This search looked among 13 crystals of space group P2/m for one with a formation energy of -1.525 eV/atom, within 0.100 eV/atom. Candidates were calculated one after another using PBEsol in VASP 6.6.1. Known values of mean atomic mass for the candidates are listed below.

```
candidate   mean atomic mass (u)
InCu7O4                       52
Cu3AuGe4                      85
LiScVS4                       33
NiAu2Pt                      162
HfTaNb2N4                     75
Al8CoNi4Cu                    41
CsSrGa4H4                     50
ZrTi3O8                       30
HfNi2MoSi8                    51
HfCrCuSe4                     87
HfTiW2O8                      60
CaHfCd4Sb4                   116
GaHgSe2Br                    102
```

The choice of the next candidate was guided by earlier results for crystals of space group P2/m: in these, a higher mean atomic mass was mostly found together with a higher formation energy.

The search began with InCu7O4, whose formation energy came out as -0.425 eV/atom.

Since the value was too high, ZrTi3O8 was calculated next, as its mean atomic mass of 30 u was lower. The result was -3.201 eV/atom.

A linear estimate from the last two results placed the target near a mean atomic mass of 43 u. The closest remaining candidate was Al8CoNi4Cu, at 41 u, which gave -0.555 eV/atom.

The straight line through the two latest results met the target at a mean atomic mass of about 37 u, and LiScVS4, at 33 u, was the nearest candidate left. It gave -1.308 eV/atom.

No crystal was found. Over four runs, the computed values, together with the search rule, narrowed the expected mean atomic mass to the range from 30 u to 33 u. No untried candidate lay in this range. The closest computed value was -1.308 eV/atom, for LiScVS4.